Setting the density of SrTiSi2 (Pmc2_1) through the pressure

Take SrTiSi2 (Pmc2_1). We change its pressure until the density is 3.80 g/cm³, within 0.03 g/cm³. The calculations are PBEsol, done in VASP. There are runs at 0, 2, 4 and 8 GPa. Those are the only settings we can use.

Start with 0 GPa. The value comes out at 3.65 g/cm³.

Right now we are too low. From physics, pressure raises the density. So the next run should use 2 GPa. That run gives 3.78 g/cm³. That result falls inside the tolerance. The search ends here, with two runs in total.